This memo reports a search among 12 crystals that contain titanium for one with a formation energy of -2.1724 eV/atom, to within 0.0900 eV/atom. Candidates are calculated one after another with PBEsol using VASP.

Listed below is the mean atomic mass of each candidate, known in advance.

```
candidate	mean atomic mass (u)
HfTiSi (P4/nmm)	84.81
Hf2Ti3CrN6 (P-6)	53.05
TiRu5W4 (P4/mmm)	128.86
HfTiRu2N2 (Pm)	76.09
Hf3Ti2Ge3 (P6_3/mcm)	106.14
TiSn3Te3SeS4 (Cm)	82.83
HfTi2CN2 (Imm2)	52.37
TiFeO4 (I-4m2)	27.95
Zr2Hf3Ti2Si5 (C2)	79.51
Ti2CoWSi4 (Pm)	56.36
LaTi2BiO6 (Cm)	53.96
La2Ti2SO5 (P4/mmm)	48.56
```

Among crystals that contain titanium, a higher mean atomic mass has mostly gone with a higher formation energy in earlier results, and the search uses this as a guide.

The first candidate is Ti2CoWSi4, and its formation energy comes out as -0.4700 eV/atom.

Next, TiFeO4, picked for its lower mean atomic mass of 27.95 u because the last value was too high. It returns -2.1298 eV/atom.

Since this crystal fits, the search stops after two runs.